## Biaxial strain in the (001) plane as a control on the volume per atom of SiGeO4 (I-4)

The task is to find the biaxial strain in the (001) plane at which SiGeO4 (I-4) has a volume per atom of 14.261 Å³, to within 0.030 Å³. The calculations use WC in SIESTA 5.4.2. Only the settings -3, -2, -1 and 0 % are available for runs.

Starting at 0 % gives 14.597 Å³. The value so far is too high. Since stretching a crystal usually gives it more volume, the next run uses -1 %. It gives 14.431 Å³. The last two runs define a line that meets the target near -2.0 %. Running at -2 %, the nearest setting, gives 14.263 Å³. The result lies within the tolerance, and the target of 14.261 Å³ is met after three runs.